# LaCuO2 (R-3m): volume per atom controlled by biaxial strain in the (0001) plane

Target: a volume per atom of 18.959 Å³ ± 0.040 Å³ for LaCuO2 (R-3m). Setting varied: biaxial strain in the (0001) plane. Method: PBE, run in SIESTA. Only the settings -1.5, -0.75, 0, +0.75 and +1.5 % are available for runs.

The search starts at 0 %, which gives 18.585 Å³. So far the value is too low, and stretching a crystal usually gives it more volume. Hence the next run uses +1.5 %. Result: 18.942 Å³. The target 18.959 Å³ is met within the tolerance, and the search ends.